Search over 9 crystals of space group Cmmm that contain gold for a formation energy of -0.11 eV/atom, within 0.01 eV/atom. Method: PBEsol. Program: the unnamed code. One candidate per run.

From earlier calculations, the candidates have the following values of mean nearest-neighbour distance.

| candidate | mean nearest-neighbour distance (Å) |
|---|---|
| Al3Au5 | 2.7042 |
| AuBiF4 | 2.2812 |
| V5Au | 2.4847 |
| AgAu3 | 2.8783 |
| CuAu3 | 2.7850 |
| Au3SnSb2 | 2.7862 |
| ZnAu3 | 2.8108 |
| Nb3Au | 2.7714 |
| In3Ni2Au | 2.6476 |

In earlier data on crystals of space group Cmmm that contain gold, candidates whose mean nearest-neighbour distance is larger mostly also have a formation energy that is higher. The next pick relies on this.

The first candidate is Au3SnSb2. Its formation energy is 0.00 eV/atom. The result is above the target. Nb3Au has a smaller mean nearest-neighbour distance (2.7714 Å) and is tried next. It gives -0.11 eV/atom. This crystal meets the target. Done.